Which of 11 crystals that contain tungsten has a density of states near the Fermi level of 0.77 states/eV per atom, within 0.05 states/eV per atom? We calculate the density of states near the Fermi level with PBE in PySCF, one candidate at a time.

We already have the mean atomic mass for each crystal, as follows.

\begin{tabular}{lrr}
\hline
candidate & structure & mean atomic mass (u) \\
\hline
WP & Pnma & 107.4 \\
WMo & R-3m & 139.9 \\
TiW & P4/mmm & 115.9 \\
WSiGe & Cmcm & 94.9 \\
NbW & CsCl type & 138.4 \\
WMo & Cmmm & 139.9 \\
WSiGe & I4mm & 94.9 \\
TiW & Cmmm & 115.9 \\
TiW & CsCl type & 115.9 \\
WMoSi4 & P4/mmm & 65.4 \\
WP & P6\_3/mmc & 107.4 \\
\hline
\end{tabular}

The choice is guided by earlier results for crystals that contain tungsten, in which a higher mean atomic mass mostly goes with a higher density of states near the Fermi level.

We start with NbW, which gives 0.62 states/eV per atom. The value is too low. WMo (R-3m), whose mean atomic mass is higher at 139.9 u, comes next and gives 0.79 states/eV per atom. With this result inside the tolerance, the search stops here, after two runs.